# Screening crystals that contain phosphorus for a target minimum direct gap

Aim: find which of 10 crystals that contain phosphorus has a minimum direct gap of 0.564 eV, within 0.090 eV. The minimum direct gap is calculated with GLLB-SC in GPAW, one candidate at a time. Before these calculations, the structures had been relaxed with PBE.

Known mean atomic mass of the candidates:

| candidate | mean atomic mass (u) |
|---|---|
| Ga2AsP (R3m) | 61.3 |
| BaPI (Cc) | 98.4 |
| Li3P (P6/mmm) | 12.9 |
| AlGa2As2P (P3m1) | 57.9 |
| In3AsP2 (Imm2) | 80.2 |
| Ga8SbP7 (Cm) | 56.0 |
| ZnGeP2 (I-42d) | 50.0 |
| PBrF4 (P4/nmm) | 31.1 |
| InP (R-3m) | 72.9 |
| Al3In2As3P2 (Cm) | 59.7 |

Earlier results for crystals that contain phosphorus show a trend. Those with a higher mean atomic mass mostly have a smaller minimum direct gap. This guides the choice of candidates. Run 1 is for Al3In2As3P2. It gives 2.132 eV. The result is too high. Next is a crystal with a higher mean atomic mass: In3AsP2, with 80.2 u. It gives 0.600 eV. The result is within the tolerance. This crystal is the answer. The search took two runs.